**Searching among crystals that contain aluminium for a target bulk modulus**

This section identifies a crystal among 10 crystals that contain aluminium whose bulk modulus equals 188.6 GPa within 5.0 GPa. Each candidate is calculated in turn with r2SCAN in VASP. The table below gives the formation energy of every candidate from earlier calculations.

| candidate | formation energy (eV/atom) |
|---|---|
| Al4SbAs3 (P-43m) | −0.5061 |
| NbAl5Pt2 (I4/mmm) | −0.6949 |
| AlGaPN (Pmn2_1) | −0.5717 |
| AlCuO2 (R-3m) | −2.3378 |
| Al3SbP2 (P3m1) | −0.5001 |
| AlB2 (P6/mmm) | −0.0497 |
| AlP (WC type) | −0.1327 |
| MgAl4CdO8 (F-43m) | −3.0086 |
| Al3GaAs2P2 (Pm) | −0.6283 |
| Al3GaO6 (R3) | −3.0489 |

The choice of candidates follows a trend seen in earlier results for crystals that contain aluminium. In these, a higher formation energy usually comes with a lower bulk modulus. The search begins with Al3GaO6, which yields 251.8 GPa. Since the result is too high, the next candidate has a higher formation energy. AlCuO2 (−2.3378 eV/atom) gives 190.2 GPa. This crystal fulfils the criterion, which concludes the search.